The task is to find, among 15 crystals that contain nitrogen, one with an elastic constant C33 of 273.4 GPa ± 20.0 GPa. Candidates are calculated one after another with SevenNet-0 in SevenNet 0.13.0.

Earlier calculations give the volume per atom for every candidate, as the following table shows.

| candidate | structure | volume per atom (Å³) |
|---|---|---|
| Nb2Cr2CN | P4mm | 11.3 |
| Ni2Cu2N | P4/mmm | 10.7 |
| Y4AlN5 | I4/mmm | 13.8 |
| YInN2 | P3m1 | 17.3 |
| Ca2NF | P-3m1 | 16.1 |
| YSc3InN5 | R3m | 12.4 |
| Cr2MoN3 | P-3m1 | 9.1 |
| ZrVCN | R3m | 10.8 |
| ZrHfMoN3 | P3m1 | 11.4 |
| ZrTaVN3 | P-6 | 11.4 |
| TaWMoN3 | P3m1 | 10.6 |
| Ca2MgAsN | P4/mmm | 19.6 |
| Sc2InN3 | P-3m1 | 11.9 |
| YAl4BN6 | P3m1 | 11.0 |
| Al2PN | P3m1 | 14.9 |

For crystals that contain nitrogen, earlier results suggest that the volume per atom and the elastic constant C33 mostly move in opposite directions. Candidates with a larger volume per atom are therefore expected to have a lower elastic constant C33. Candidate 1 is ZrTaVN3, giving 550.9 GPa. The value is too high, so the search turns to a larger volume per atom: Ca2NF, at 16.1 Å³, gives 157.8 GPa. A straight line through the last two results puts the target at a volume per atom of about 14.7 Å³. Of the remaining candidates, Al2PN comes nearest (14.9 Å³), and it gives 265.9 GPa. With this the search is complete. This crystal meets the target of 273.4 GPa within the tolerance.